## Hf3NbN4 (C2/m): choice of biaxial strain in the (010) plane for a target mean nearest-neighbour distance

At what biaxial strain in the (010) plane does the mean nearest-neighbour distance of Hf3NbN4 (C2/m) reach 2.22 Å, within 0.01 Å? Calculations with PET-OMat-S in UPET answer this. Runs are available only at -2.4, -1.2, 0, +1.2 and +2.4 %.

The first run, at 0 %, gives 2.24 Å.
A value that is too high calls for a change of setting. It is known that stretching a crystal usually moves its atoms apart. This points to −1.2 %. With −1.2 %, the value is 2.22 Å.
That is within the allowed distance from 2.22 Å. The search is complete.